Finding the pressure at which YZrPt4 (F-43m) reaches a chosen density

The aim here is a density of 15.7 g/cm³ for YZrPt4 (F-43m), accurate to 0.1 g/cm³, and the setting to vary is the pressure. All runs use optB86b-vdW in VASP. We should keep in mind that runs can only be made at the following settings: 0, 5, 10 and 15 GPa.

Starting at 0 GPa, we find 14.8 g/cm³.

The value so far is too low. Since pressure raises the density, the next setting should lie on the side this indicates, and so we take 5 GPa, which gives 15.1 g/cm³.

From a linear estimate based on the last two runs, the target should lie near 15.0 GPa. The run at 15 GPa, as close as the settings allow, gives 15.7 g/cm³.

This is within the tolerance, and the search is complete after three runs.